**Biaxial strain in the (010) plane as a route to a target minimum direct gap in SrCaTi2O6 (Cmcm)**

Calculations with PBEsol in Quantum ESPRESSO 7.5 are used to find the biaxial strain in the (010) plane at which SrCaTi2O6 (Cmcm) has a minimum direct gap of 2.24 eV. A deviation of up to 0.01 eV is accepted. Runs can only be done at -2.25, -1.5, -0.75 and 0 %.

At 0 %, the first value is 2.12 eV.

The result of the first run, taken at an end of the available settings, is too low. This leaves the settings on one side only. With −0.75 %, the calculation gives 2.17 eV.

A straight line through the last two points crosses the target at about −1.80 %. Of the available settings, −1.5 % is nearest. It gives 2.24 eV.

This is within the tolerance. The search is complete.

The following table gives each run in sequence, from first to last.

| strain (%) | minimum direct gap (eV) |
|---|---|
| 0 | 2.12 |
| −0.75 | 2.17 |
| −1.5 | 2.24 |